This search covers 12 crystals of space group P-6m2 and targets a volume per atom of 11.78 Å³ within 0.50 Å³. The volume per atom is calculated for each candidate in turn, with optB86b-vdW in VASP 6.6.1.

We list the known mean atomic mass for each candidate here.

| candidate | mean atomic mass (u) |
|---|---|
| ZnSiN2 | 30.4 |
| Nb5C2N3 | 53.1 |
| In2Ni3Pd | 85.4 |
| Ca2ZnO3 | 32.3 |
| AlB3N4 | 14.4 |
| VMoN2 | 43.7 |
| GaInS2 | 62.2 |
| Mg2ZnO3 | 27.0 |
| WMoSe2S2 | 83.6 |
| AlBN2 | 16.5 |
| TaTeS | 113.5 |
| NbFeTe2Se2 | 93.6 |

Earlier results for crystals of space group P-6m2 show that those with a higher mean atomic mass mostly have a larger volume per atom, which guides our choice among them.

Our first calculation, for NbFeTe2Se2, yields 22.63 Å³. The result is above the target. Next is ZnSiN2, with a lower mean atomic mass of 30.4 u, giving 11.69 Å³. This crystal is the one we were looking for, and the search ends here after two runs.